# Matching a wanted ionisation energy within films with (11-20) faces

We search 10 films with (11-20) faces for an ionisation energy of 6.09 eV, within 0.07 eV, calculating one candidate at a time with r2SCAN+D3(BJ) in the unnamed code. Before these calculations, the crystal structures had been relaxed with r2SCAN.

Known from earlier work, the band gap of each candidate is shown below.

| candidate | crystal structure | film | band gap (eV) |
|---|---|---|---|
| LuGaO3(11-20) | R3c | 5.4 Å | 3.23 |
| Zn2Cd3Se2S3(11-20) | R3m | 6.1 Å | 2.21 |
| ZnCdTe2(11-20) | P3m1 | 8.8 Å | 2.25 |
| ZnCdSeS(11-20) | R3m | 10.0 Å | 1.98 |
| In5P3N2(11-20) | R3m | 7.8 Å | 0.88 |
| ScGa3C3(11-20) | P-6m2 | 8.6 Å | 0.55 |
| CdSnO3(11-20) | R-3 | 5.5 Å | 1.83 |
| Ga3InSb2As2(11-20) | P3m1 | 10.7 Å | 0.89 |
| Zn5Te4Se(11-20) | R3m | 6.4 Å | 2.00 |
| In3AsP2(11-20) | P3m1 | 8.5 Å | 1.46 |

Among films with (11-20) faces, a larger band gap has mostly gone with a higher ionisation energy in earlier results, and the search uses this.

For ZnCdSeS(11-20), calculated first, the result is 5.99 eV.

Too low. The next candidate should have a larger band gap, so we take Zn5Te4Se(11-20) (2.00 eV). Its result is 5.55 eV.

The calculation for Zn5Te4Se(11-20) moved away from the target. The band gap is therefore not the only guide, but the search goes on. To raise the result, we choose Zn2Cd3Se2S3(11-20), whose band gap of 2.21 eV is larger. The calculation gives 6.04 eV.

Its value matches the target of 6.09 eV within the tolerance, so this is the crystal the search looked for.